Step by step: choosing the pressure for a wanted minimum direct gap in Mg2ZnCdO4 (P4/mmm)

Our goal was a minimum direct gap of 2.325 eV, within 0.030 eV, for Mg2ZnCdO4 (P4/mmm). The question was which pressure gave this, and we found out by calculation with PBEsol in VASP 6.6.1. We could only run calculations at 0, 3, 6 and 12 GPa, so we limited the search to these settings.

The first run, at 0 GPa, gave 2.205 eV. We had started at one end of the range, and the result there was already too low. Because no setting lay further out on that side, the search could only continue in the other direction. The next run used 6 GPa and returned 2.469 eV. The last two runs defined a straight line, which met the target at about 2.7 GPa. We chose 3 GPa as the nearest setting, and it gave 2.339 eV. That result fell within the tolerance of the target, and we ended the search after three runs.